Question: at which share of Ge replaced by P does the lattice parameter b of Ge4Sn (C2/m) reach 4.2977 Å, within 0.0070 Å? Answered by calculations with PET-MAD-S 1.6 in UPET 0.3.1. Only the settings 0, 4.17, 6.25 and 12.5 % are available for calculation.

At 6.25 %, the first run gives 4.1747 Å.
Since the value is too low and one run cannot show the direction, the next run is at 0 %. It gives 4.1589 Å.
Going the other way, to 12.5 %: 4.2930 Å.
The target is 4.2977 Å, and this result is within the tolerance. Total: three runs.